This search looked for the pressure at which Al2FeRu (P4/mmm) had a mean nearest-neighbour distance of 2.5180 Å, within 0.0020 Å. All runs used SevenNet-0 in SevenNet. Runs were limited to 0, 2, 4 and 6 GPa, and the answer was sought among these settings only.

Starting at 0 GPa, the calculation returned 2.5525 Å. The result was too high, and it is known that pressure usually brings the atoms closer together. The search therefore moved to 4 GPa, which gave 2.5289 Å. A straight line through the last two runs reached the target at about 5.8 GPa. The nearest available setting was 6 GPa, which gave 2.5188 Å. This was within the tolerance, and the search ended there.

Each run described above appears in the table that follows, in the order in which it was carried out.

| pressure (GPa) | mean nearest-neighbour distance (Å) |
|---|---|
| 0 | 2.5525 |
| 4 | 2.5289 |
| 6 | 2.5188 |